Goal: among 13 crystals that contain selenium, find one with an effective electron mass of 0.546 mₑ within 0.020 mₑ. The effective electron mass is computed with PBE+D3(BJ) in CP2K for one candidate after another. The candidates and their band gaps, taken from earlier calculations, are listed below.

```
candidate	structure	band gap (eV)
Al4SeS3	P-6m2	1.20
GeSeS	Ima2	0.99
Cd3TeSeS	Cm	0.51
GaCu2BSe4	I-4	0.86
K4SrSe2F2	P4/mmm	1.13
Ga2TeSe	P-3m1	0.46
CdSe	wurtzite	0.59
Ge2Se3S	Cm	0.74
Zn4Te2SeS	Pm	0.34
Ga8Se7S	Cm	0.80
Al5GaTl6Se9S3	P31m	0.47
Cd6Te4SeS	P3	0.39
AgBiTeSe	R3m	0.50
```

Earlier results for crystals that contain selenium show that those with a larger band gap mostly have a larger effective electron mass. I used this to guide the choice. The first candidate is Cd6Te4SeS, with an effective electron mass of 0.059 mₑ. Below the target, so next comes K4SrSe2F2, whose band gap is larger at 1.13 eV. It gives 0.429 mₑ. Since the result is below the target, I picked a crystal with a larger band gap: Al4SeS3, at 1.20 eV. It gives 0.539 mₑ. Al4SeS3 meets the target with 0.539 mₑ, after three runs.